Which of 12 crystals of space group P2/m has a bulk modulus of 281.58 GPa within 6.00 GPa? To answer this, candidates were calculated one after another using PET-MAD-S 1.6+D3(BJ) as implemented in UPET. The table below gives the volume per atom of each candidate, taken from earlier calculations.

```
candidate,volume per atom (Å³)
ZrSnS4,23.00
ScAg2AsS4,18.97
ScSbTeSe2,27.40
YSc2AlN4,11.42
ZrSeS,24.21
BiSbTe3,33.97
ScAg2BiS4,20.54
Ga2Te2ICl,31.90
AsPTe3,26.85
HfSeS,23.90
SbAsTeSe2,26.58
Si3GeO8,8.10
```

Among crystals of space group P2/m, a larger volume per atom has in earlier results mostly gone with a lower bulk modulus. The selection of candidates was guided accordingly.

We began with ScAg2BiS4, obtaining a bulk modulus of 73.05 GPa.

As the result falls short of the target, we turned to Si3GeO8, whose volume per atom is smaller (8.10 Å³). The calculated value is 283.58 GPa.

Its value matches the target of 281.58 GPa within the tolerance, so this is the crystal being looked for.